We seek the strain along [110] under uniaxial stress at which Ge3Sn (P-4m2) attains a mean nearest-neighbour distance of 2.5512 Å, within 0.0009 Å, using TPSS calculations in VASP 6.6.1. Calculations are, however, available only at -2.4, -1.2, 0, +1.2 and +2.4 %, so the answer must be drawn from these settings alone.

A first calculation at 0 % produces 2.5591 Å. It is known that stretching a crystal usually moves its atoms apart. As the result obtained so far is too high, the search moves accordingly to -2.4 %, where the value is 2.5510 Å. As this is within the tolerance of the target, the search is complete, having required two runs in all.